Finding the biaxial strain in the (100) plane that gives Co2AuSn (P4/mmm) a chosen Sommerfeld coefficient

For Co2AuSn (P4/mmm), the Sommerfeld coefficient should reach 8.0 mJ/(K²·mol of atoms), give or take 0.1 mJ/(K²·mol of atoms). The setting varied is the biaxial strain in the (100) plane, and each run uses PBEsol+DMFT in w2dynamics. The crystal structures were relaxed with PBEsol before these calculations. The calculations assume a paramagnet at 600 K. Runs are available only at the following settings: -2, -1, 0, +1 and +2 %.

Starting at −1 %, the calculation gives 8.4 mJ/(K²·mol of atoms). That is too high. One run does not show which way to go, so a second run follows at 0 %. It gives 8.9 mJ/(K²·mol of atoms). A linear estimate from the last two runs points to about −1.8 %. The run is made at −2 %, the nearest available setting, and yields 8.0 mJ/(K²·mol of atoms). That is within the tolerance of the target, so the search ends after three runs in total.